# Using the strain along [100] under uniaxial stress to bring the minimum direct gap of K2BiPCO7 (P2_1/m) to a wanted value

The task in this exercise is to find the strain along [100] under uniaxial stress that brings the minimum direct gap of K2BiPCO7 (P2_1/m) to 5.39 eV, to within 0.01 eV, using HSE06@PBE as implemented in GPAW 26.7.0. These values were computed on structures relaxed beforehand with PBEsol. Calculations are available only at the following settings: 0, +1.5, +3 and +4.5 %.

A first calculation at 0 % returns 5.36 eV.

Here the first result is too low, and it came from an extreme setting. That leaves settings on one side only. Taking +1.5 % next, we obtain 5.39 eV. That value lies close enough to the target of 5.39 eV, and the search stops after two runs.